We look for the biaxial strain in the (001) plane at which NbCo4Mo (F-43m) has a volume per atom of 11.729 Å³. A deviation of up to 0.020 Å³ is accepted. Each run is a PBEsol calculation with VASP. Only the settings -3.6, -2.4, -1.2 and 0 % are available for runs.

At 0 %, the first calculation gives 11.877 Å³.

So far the result is too high. From physics, stretching a crystal usually gives it more volume. The next setting is chosen on the side this points to. −2.4 % gives 11.600 Å³.

A linear estimate from the last two points puts the target near −1.3 %. We run −1.2 %, the closest setting. It gives 11.737 Å³.

That is within the tolerance of the target. The search ends here.